A crystal with a volume per atom of 11.5 Å³, within a tolerance of 0.4 Å³, is sought among 9 crystals that contain magnesium. Calculations are performed one crystal at a time, with PBEsol+D4 in GPAW. The mean atomic mass of each candidate is already known and is listed below.

| candidate | mean atomic mass (u) |
|---|---|
| MgB2 (P6/mmm) | 15.31 |
| MgAl2Ge2 (P-3m1) | 44.71 |
| MgO2 (R-3m) | 18.77 |
| MgS3 (Pmm2) | 30.12 |
| MgSi (P4/mmm) | 26.20 |
| MgS (rock salt) | 28.18 |
| MgAl2C2 (P-3m1) | 20.46 |
| MgBr2 (CdI2 type) | 61.37 |
| MgCdS2 (P4/mmm) | 50.21 |

Earlier results for crystals that contain magnesium show that those with a higher mean atomic mass mostly have a larger volume per atom. This is used to guide the choice of candidates.

1. MgBr2 was calculated first and yielded 25.6 Å³.
2. To bring the value down, the search moved to a lower mean atomic mass: MgO2, with 18.77 u, gave 9.9 Å³.
3. A linear estimate from the last two points places the target near a mean atomic mass of 23.11 u. The closest remaining candidate is MgAl2C2, at 20.46 u, which yielded 11.3 Å³.

A suitable crystal has been found in MgAl2C2, with 11.3 Å³, after three runs in total.